# A search for a given minimum direct gap among crystals of space group Cm

Using GPAW with HSE06@PBE, candidates from 10 crystals of space group Cm are calculated one by one until the minimum direct gap matches 0.848 eV within 0.100 eV. Structures were not relaxed with the method used here but earlier, with PBE. Known in advance is the mean atomic mass of each candidate, as listed here:

```
candidate   mean atomic mass (u)
Cd6Te5S                    112.0
SiGe3                       61.5
MgZn5S6                     45.3
GeSnSe2                     87.3
MgZn2CdTe4                  97.2
Ga3In2P5                    59.4
Ge2Bi2Te4S                 122.9
SiGe2PbS5                   60.1
MgGe2PbN4                   54.1
YAl3N4                      28.2
```

The choice is guided by earlier results for crystals of space group Cm, where a smaller minimum direct gap is mostly found together with a higher mean atomic mass.

First, GeSnSe2 is calculated, giving 0.279 eV.

The result is too low, so the search moves to a lower mean atomic mass. For SiGe3, with 61.5 u, the value is 0.861 eV.

That is within the tolerance, so this crystal is the answer, found after two runs.